The task is to find a crystal with a formation energy of -0.52 eV/atom, within 0.10 eV/atom, among 11 crystals that contain hafnium. Calculations run one by one with PBEsol in VASP. The mean atomic mass is already known for every candidate:

```
candidate              mean atomic mass (u)
ZrHf (P-3m1)                          134.9
Hf4Sn3 (P6/mmm)                       152.9
HfNb2MoAs4 (Pmm2)                      95.0
Ca2HfSnO6 (Amm2)                       47.3
HfTaSi2 (Pmmn)                        103.9
ZrHfO4 (Pmmm)                          55.6
HfSi3O8 (P2/m)                         32.6
BaSrZrHfO6 (P4_2/mmc)                  59.1
Sr2HfMnO6 (P4/mmm)                     50.5
Hf2SiGeS2 (P-4m2)                      87.0
Hf4P4C (I4/mmm)                        94.4
```

Guide for this search: among crystals that contain hafnium, those with a higher mean atomic mass mostly have a higher formation energy. This comes from earlier results.

Candidate 1 is Hf2SiGeS2. The calculated formation energy is -1.21 eV/atom.

The result is below the target. HfTaSi2 has a higher mean atomic mass (103.9 u) and is tried next. It gives -0.43 eV/atom.

This is the crystal the search was for. The search ends.